**Matching a chosen transverse speed of sound within crystals of space group Imma**

A transverse speed of sound of 2.508 km/s, to within 0.100 km/s, is wanted from among 12 crystals of space group Imma. The transverse speed of sound is worked out in the unnamed code with PBEsol, one crystal at a time. The mean nearest-neighbour distance of every candidate is already known from earlier calculations. The values are these.

| candidate | mean nearest-neighbour distance (Å) |
|---|---|
| YAlO3 | 1.955 |
| PtSnS4 | 2.412 |
| MgZnGeS4 | 2.407 |
| InRuPb | 2.785 |
| LiTaTeO6 | 1.998 |
| PtSnSe4 | 2.539 |
| Y2Cu2SeSO2 | 2.307 |
| Ca3GeS | 2.743 |
| ZnAlGaO4 | 1.936 |
| ScInN2 | 2.253 |
| LiInTe2 | 2.919 |
| PtSnTe4 | 2.725 |

Earlier results suggest a rule for crystals of space group Imma. Those with a larger mean nearest-neighbour distance mostly show a lower transverse speed of sound, and the next candidate is picked accordingly.

The first candidate is ScInN2, with a transverse speed of sound of 4.197 km/s.

Since the value is too high, InRuPb is chosen for its larger mean nearest-neighbour distance of 2.785 Å. Its result is 1.883 km/s.

Joining the last two points with a straight line gives a mean nearest-neighbour distance near 2.641 Å. PtSnTe4, with 2.725 Å, is nearest among the rest and gives 1.326 km/s.

Against the rule of thumb, PtSnTe4 ends up further from the target. Clearly mean nearest-neighbour distance is not the only factor. The search goes on. Since the value is too low, MgZnGeS4 is chosen for its smaller mean nearest-neighbour distance of 2.407 Å. Its result is 2.589 km/s.

Having found the crystal that meets the target, the search stops after four runs.